Finding the pressure that gives CeTl3F6 (Fm-3m) a target density

Calculations with PBEsol in the unnamed code are used to find the pressure at which CeTl3F6 (Fm-3m) has a density of 6.762 g/cm³, within 0.020 g/cm³. The set of permitted settings is limited to 0, 0.5, 1, 1.5 and 2 GPa.

At 0 GPa, the first run yields 6.391 g/cm³.

The result is too low, and because pressure raises the density, the search moves to 0.5 GPa. This run gives 6.491 g/cm³.

A straight line through the last two runs reaches the target at about 1.86 GPa. The nearest available setting is 2 GPa, which gives 6.749 g/cm³.

This is within the tolerance of the target, and the search ends after three runs.